Using LAMMPS at the EAM level, we search for the strain along [0001] under uniaxial stress at which Fe8Ni3Pt (P-3m1) attains a uniaxial stress of 1.8 GPa, to within 0.3 GPa. The search is restricted to the discrete settings -1.5, -0.75, +0.75 and +1.5 %.

The first calculation, at −0.75 %, gives −1.8 GPa. The result to date is too low. It is established that more stretching needs more tensile stress, so the search continues with +1.5 %, for which a value of 3.3 GPa is obtained.

The last two runs, joined by a straight line, indicate a setting of about +0.84 %. The nearest available choice is +0.75 %, returning 1.7 GPa. The target is reproduced within the tolerance, and the search terminates at this point.